The aim is to find the biaxial strain in the (0001) plane at which the density of Si2GeC (P3m1) reaches 3.644 g/cm³, within 0.009 g/cm³. Calculations with PET-OMAD-S in UPET are used to answer this. Calculations are available only at the settings 0, +1, +2 and +3 %.

Starting at 0 %, the calculation produces 3.750 g/cm³. It is established that stretching a crystal usually lowers its density. Since the value so far is too high, the search moved to +1 %, where the calculation gave 3.699 g/cm³.

A linear estimate from the last two results places the target near +2.1 %. The closest setting that can be used is +2 %, and it yields 3.641 g/cm³. This is close enough to the target of 3.644 g/cm³, and the search stops.

All of the runs described so far are collected in the following table in the order in which they were made.

| strain (%) | density (g/cm³) |
|---|---|
| 0 | 3.750 |
| 1 | 3.699 |
| 2 | 3.641 |